The task was to identify, among 11 crystals of space group Cmmm that contain silver, a crystal with a Fermi velocity of 4.035 ×10⁵ m/s ± 0.300 ×10⁵ m/s. I calculated candidates one by one using PBEsol in VASP. The table below gives the volume per atom of each candidate, taken from earlier calculations.

| candidate | volume per atom (Å³) |
|---|---|
| TaAg | 17.0 |
| In3Ag | 22.7 |
| AgRh | 15.1 |
| AgAu3 | 16.9 |
| AgMo3 | 15.6 |
| Ga3Ag | 17.1 |
| CoAg3 | 15.3 |
| AgW3 | 15.9 |
| Ag3Ru | 15.9 |
| AgIr3 | 14.6 |
| AgSn3 | 23.9 |

To choose among the candidates, I rely on earlier results for crystals of space group Cmmm that contain silver, which show that those with a larger volume per atom mostly have a higher Fermi velocity.

My first calculation was for AgAu3. It gave 11.630 ×10⁵ m/s.

Since the value exceeds the target, I took AgRh, whose volume per atom is smaller at 15.1 Å³. The result was 3.459 ×10⁵ m/s.

A straight line through the last two results puts the target at a volume per atom of about 15.2 Å³. Of the remaining candidates, CoAg3 comes nearest (15.3 Å³), and it gave 4.059 ×10⁵ m/s.

This crystal is the one I was looking for.